Effective electron mass among crystals that contain aluminium

The question here is which of 9 crystals that contain aluminium reaches an effective electron mass of 0.239 mₑ, give or take 0.010 mₑ. We calculated the effective electron mass one candidate at a time, using revPBE in GPAW. From earlier calculations we already know the band gap for every candidate. These values are shown here:

| candidate | band gap (eV) |
|---|---|
| ScAl2GaO6 (R3) | 4.066 |
| LaYAl2O6 (R32) | 4.613 |
| Al2GaB3P3N3 (P31m) | 0.942 |
| AlGaInP3 (Imm2) | 1.339 |
| BaAlSiH (P3m1) | 0.736 |
| YAlGaN3 (Imm2) | 1.290 |
| YAl2GaN4 (P3m1) | 2.038 |
| AlGa2B3P3N3 (P31m) | 0.653 |
| YAl2GaO6 (R3) | 3.899 |

Among crystals that contain aluminium, earlier results show that a larger effective electron mass is mostly found where the band gap is larger. This guided our choice.

For YAlGaN3, our first candidate, we get an effective electron mass of 0.167 mₑ.

That falls short of the target. Moving to a larger band gap, we tried AlGaInP3 at 1.339 eV, which gives 0.121 mₑ.

With AlGaInP3 the value moved the wrong way, even though the rule of thumb said otherwise. The band gap alone does not settle it, so we went on. Since the value is too low, we try YAl2GaN4, which has a larger band gap (2.038 eV). It gives 0.236 mₑ.

Since this is within the tolerance of the target, we can stop here.